The aim is to find the pressure that brings the maximum zone-centre phonon frequency without LO shift of CuPt3 (Pmmm) to 205 cm⁻¹, to within 1 cm⁻¹. Calculations use PET-MAD-S 1.6 in UPET. Only the settings 0, 2.5, 5, 7.5 and 10 GPa are available for runs.

First, at 0 GPa: 197 cm⁻¹. Since the opening run used a limiting setting and its value was too low, only one side is left to try. Running 5 GPa next gives 211 cm⁻¹.

A straight line through the last two runs reaches the target at about 2.9 GPa. The nearest available setting is 2.5 GPa, which gives 204 cm⁻¹. Since this falls within the tolerance, no further run is needed.